## Search over pressure for a target volume per atom in RbPbI2Br (P4/mmm)

Calculations with PBE in VASP serve to locate the pressure at which RbPbI2Br (P4/mmm) reaches a volume per atom of 46.5 Å³, within 0.3 Å³. Runs are possible at 0, 1, 2 and 3 GPa only, so the answer has to be one of these settings.

The search begins at 3 GPa, with a result of 42.7 Å³. So far the result is too low, and because pressure lowers the volume per atom, the search moves to 1 GPa. There the calculation gives 46.3 Å³. Here the target of 46.5 Å³ is met within the tolerance, after two runs in total.